### Searching among crystals of two elements for a chosen band gap

Which of 10 crystals of two elements reaches a band gap of 3.0 eV, within 0.1 eV? We compute candidates one by one using PBEsol+U in Quantum ESPRESSO 7.5. The structures come from an earlier relaxation with PBE, a different method from the one used here. The table below gives the mean atomic mass, known in advance, for each candidate.

| candidate | mean atomic mass (u) |
|---|---|
| NiO (R-3m) | 37.35 |
| HgTe (wurtzite) | 164.09 |
| TiO2 (C2/m) | 26.62 |
| TiO2 (fluorite) | 26.62 |
| CdTe (wurtzite) | 120.00 |
| ZnTe (wurtzite) | 96.49 |
| TiO2 (P4_2/mnm) | 26.62 |
| ZnO (rock salt) | 40.69 |
| TiO2 (I4_1/amd) | 26.62 |
| TiO2 (Pnma) | 26.62 |

Within crystals of two elements, earlier results show that a higher mean atomic mass mostly means a smaller band gap. The search relies on this rule for these crystals only.

Starting candidate HgTe. Result: 0.0 eV. Below target, so a lower mean atomic mass is next: TiO2 (C2/m) (26.62 u) gives 3.0 eV. That matches 3.0 eV, and the search ends with this crystal after two runs.